Which of the crystals that contain barium has the wanted effective hole mass

We look for an effective hole mass of 1.69 mₑ, within 0.04 mₑ, among 9 crystals that contain barium. The candidates are calculated one after the other with r2SCAN+D3(BJ), run in VASP 6.6.1.

Earlier calculations provide a useful starting point. The table lists the band gap of every candidate.

| candidate | structure | band gap (eV) |
|---|---|---|
| BaPb3O4 | Pm | 2.33 |
| BaSrTl4O4 | P2/m | 1.71 |
| BaCuSF | P4/nmm | 1.87 |
| BaCuSeF | P4/nmm | 1.73 |
| Ba2AuP | Heusler | 0.90 |
| BaO | P4/nmm | 3.99 |
| Ba2PbO4 | Pbam | 1.64 |
| BaP2H4O4 | Ccce | 5.53 |
| BaCuTeF | P4/nmm | 1.21 |

Among crystals that contain barium, a larger band gap has mostly gone with a larger effective hole mass in earlier results. This helps us decide which candidate to try.

The first candidate is BaCuTeF, which gives 0.56 mₑ.

The value is below the target. We therefore choose BaO, which has a larger band gap of 3.99 eV, and obtain 1.67 mₑ.

We are now within the tolerance, so this is the crystal the search was meant to find.